The aim of this series is to determine at which biaxial strain in the (010) plane the band gap of SiCO4 (P2) reaches 6.471 eV, within 0.020 eV. Calculations with PBEsol in the unnamed plane-wave code are used to answer this. The runs are restricted to -3.6, -2.4, -1.2 and 0 %, and no other settings are available.

The initial run was made at -1.2 % and produced 6.540 eV. As the value is too high and the direction of the dependence is not yet known, a second run followed at 0 %, with the result 6.422 eV. No setting was found. The settings -1.2 % and 0 % are neighbours, and their results enclose the target of 6.471 eV, but each lies outside the tolerance. The result of 0 %, 6.422 eV, is the closer one. By linear interpolation, the target corresponds to approximately -0.5 %.